Target: a volume per atom of 28.357 Å³ for ScGe2SbTe5 (P3m1), tolerance 0.070 Å³. Variable: biaxial strain in the (0001) plane. Calculations: r2SCAN+rVV10 in VASP. Calculations can be carried out for -2, -1, 0, +1 and +2 % only, and at no other setting.

A first calculation at +2 % returns 29.767 Å³.

Status: too high. Because stretching a crystal usually gives it more volume, the search moves to 0 %, which yields 29.074 Å³.

By a linear estimate, the target lies at about -2.1 %. Running at the nearest available setting, -2 %, gives 28.343 Å³.

The target of 28.357 Å³ is met within tolerance, and the search stops here.